## Search over biaxial strain in the (001) plane for a given density of Cr6InSi (Pm-3)

The question addressed here is which biaxial strain in the (001) plane gives Cr6InSi (Pm-3) a density of 7.50 g/cm³, to within 0.02 g/cm³. Runs are carried out with PET-OMat-S in UPET 0.3.1. The available runs are restricted to -2, -1, 0, +1 and +2 %.

The first run, at 0 %, gives 7.41 g/cm³.

It is known that stretching a crystal usually lowers its density. With the present value too low, the search therefore moves to −2 %, which returns 7.61 g/cm³.

A straight line through the last two runs reaches the target at about −0.9 %. The nearest available setting is −1 %, which gives 7.51 g/cm³.

The target is reached to within tolerance, and the search ends.

For reference, the runs are summarised below in the sequence in which they were made.

| strain (%) | density (g/cm³) |
|---|---|
| 0 | 7.41 |
| −2 | 7.61 |
| −1 | 7.51 |